**The isotopically pure lattice thermal conductivity at 300 K of crystals that contain oxygen: a targeted screening**

Among 12 crystals that contain oxygen, we seek one whose isotopically pure lattice thermal conductivity at 300 K equals 76 W/(m K) within 2 W/(m K), evaluating the candidates one after another with PET-OMAD-S in UPET 0.3.1.

The Debye temperature of each candidate is known from earlier calculations and is listed in the following table.

| candidate | structure | elastic Debye temperature (K) |
|---|---|---|
| MgCdO2 | Pmmn | 492.5 |
| LiCoO2 | R-3m | 692.4 |
| BPO4 | I-4 | 690.6 |
| SiO2 | I-42d | 479.2 |
| LaScO3 | P-6m2 | 380.6 |
| AlCuO2 | P6_3/mmc | 599.3 |
| ZnO | rock salt | 500.2 |
| GaIn3Cd2O8 | R-3m | 338.7 |
| BNO4 | I-4 | 963.3 |
| ZrO2 | P2_1/c | 550.8 |
| SrWO4 | I4_1/a | 296.6 |
| Bi2SeO2 | I4/mmm | 225.3 |

Since earlier results for crystals that contain oxygen show a higher Debye temperature mostly accompanying a higher isotopically pure lattice thermal conductivity at 300 K, the search among them relied on this tendency.

1. The search starts with BPO4, for which the isotopically pure lattice thermal conductivity at 300 K is 46 W/(m K).
2. This is too low, so a crystal with a higher Debye temperature comes next: BNO4, whose Debye temperature is 963.3 K. It gives 76 W/(m K).

This is the crystal that was sought, and the search ends here.